Which of 10 crystals of space group P4/mmm has an elastic constant C33 of 10.4 GPa, within 1.0 GPa? The elastic constant C33 is calculated with PET-OMat-S+D3(BJ) in UPET 0.3.1, one candidate at a time. The table below gives the formation energy of every candidate, taken from earlier calculations.

```
candidate  formation energy (eV/atom)
CsRbCa2I6                     -1.8604
Sc5InN6                       -1.7398
Li5PH2                        -0.5057
Na5PH2                        -0.2025
K2NiCl4                       -1.6135
CsRbSn2I6                     -1.1922
K5PH2                         -0.1772
K2CuCl4                       -1.5848
Rb5PH2                        -0.1260
Rb2ICl                        -1.9398
```

For crystals of space group P4/mmm, earlier results suggest that a higher formation energy usually comes with a lower elastic constant C33, so the choice follows that trend.

1. First, Sc5InN6 is calculated, with an elastic constant C33 of 359.6 GPa.
2. The last value is too high. Choosing a higher formation energy leads to Rb5PH2, with a formation energy of -0.1260 eV/atom, which gives 6.0 GPa.
3. From a linear estimate, the target corresponds to a formation energy of roughly -0.1461 eV/atom. We therefore calculate K5PH2, whose formation energy of -0.1772 eV/atom is nearest to this, and obtain 8.9 GPa.
4. A candidate with a lower formation energy should bring the value up. The next one is Na5PH2, whose formation energy is -0.2025 eV/atom, and it gives 10.4 GPa.

This crystal is the one sought, and the search ends.